### Search among crystals of space group Cm for a target mean nearest-neighbour distance

Which of 8 crystals of space group Cm has a mean nearest-neighbour distance of 2.4106 Å, within 0.0200 Å? The mean nearest-neighbour distance is calculated with PET-MAD-S 1.6+D3(BJ) in UPET 0.3.1, one candidate at a time.

The following table lists the mean atomic mass of each candidate, which is already known.

```
candidate    mean atomic mass (u)
TaVCdO6                     48.92
BiSb3Te3Se3                119.40
In4Te2SeS                  103.19
W3SeS5                      87.87
Al2Ga3AsP4                  46.20
GaIn5Se6                    93.14
AlIn2AsP2                   65.58
Sc3Al2InN6                  32.31
```

Within crystals of space group Cm, earlier data show that crystals with a higher mean atomic mass mostly also have a larger mean nearest-neighbour distance. This is used to direct the search.

The first candidate is Al2Ga3AsP4, whose mean nearest-neighbour distance comes out as 2.3613 Å. This is too low, so a crystal with a higher mean atomic mass is taken next: TaVCdO6, whose mean atomic mass is 48.92 u. It gives 1.8394 Å. The result for TaVCdO6 does not follow the rule of thumb and lies further from the target. Factors other than the mean atomic mass must matter, so the search is continued. Since the result is too low, In4Te2SeS is chosen next for its higher mean atomic mass of 103.19 u. The result is 2.6998 Å. By a linear estimate from the last two results, the target corresponds to a mean atomic mass of about 84.95 u. The nearest remaining candidate is W3SeS5, at 87.87 u. It gives 2.4175 Å. At 2.4175 Å, the result for W3SeS5 meets the target of 2.4106 Å, and the search ends after four runs.